Question: which of 12 crystals of space group C222 has a band gap of 7.8 eV, within 0.2 eV? The band gap is calculated for one candidate at a time with HSE06@PBE in GPAW. All structures had been relaxed with PBE prior to the calculations.

The mean atomic mass is already known for each candidate:

```
candidate   mean atomic mass (u)
Zn3SeS2                    56.54
Zn6Te4SeS                  84.48
Zr2GeO6                    39.01
Zn5Te2SeS2                 72.52
ZrGe3O8                    36.43
Sn2CO6                     38.38
Si2CO6                     18.24
MgZn2O3                    33.84
Cd10TeSe8S                 95.78
ZrPb2O6                    66.85
GaAlAs2                    61.64
AlGa2In2N5                 46.61
```

Earlier results for crystals of space group C222 show that a higher mean atomic mass mostly goes with a smaller band gap. This guides the choice of the next candidate.

First run on ZrPb2O6: 3.0 eV. Being below the target, this result points to a crystal with a lower mean atomic mass. MgZn2O3, whose mean atomic mass is 33.84 u, gives 3.2 eV. Since the value is below the target, Si2CO6 follows, with its lower mean atomic mass of 18.24 u. It gives 7.8 eV. This crystal is the one sought. Search complete.